# The transverse speed of sound across crystals that contain silicon: finding a match

The task is to find, among 13 crystals that contain silicon, a crystal whose transverse speed of sound is 2.7 km/s to within 0.1 km/s. Each candidate is calculated in turn with MACE-MPA-0+D3(BJ), using MACE. The following table shows the known mean atomic mass of all candidates.

```
candidate           mean atomic mass (u)
Si2SnCO8 (C2)                       26.2
SiGe3Sn2N8 (C2)                     42.5
SiGe2SnO8 (P1)                      35.0
TiSiO4 (Cmmm)                       23.3
Hf3Si3N8 (Pm)                       52.3
MgZnSi2O6 (R3)                      24.2
TiSiC2 (P6_3mc)                     25.0
Sc2SiGeO7 (Cm)                      27.5
In8SiGeO16 (P-1)                    49.0
Sc2SiSnO7 (Cm)                      31.7
HfSiGe2O8 (Cmmm)                    40.0
SiSn3O8 (Immm)                      42.7
ScNbSiGeO8 (I-4m2)                  30.5
```

Earlier results for crystals that contain silicon show that those with a higher mean atomic mass mostly have a lower transverse speed of sound, and we use this to guide the choice of candidates.

As a first candidate we take Hf3Si3N8, which gives 2.2 km/s. Since we are below the target, the next candidate should have a lower mean atomic mass. We choose In8SiGeO16, whose mean atomic mass is 49.0 u, and get 2.7 km/s. This is the crystal we wanted, found after two runs.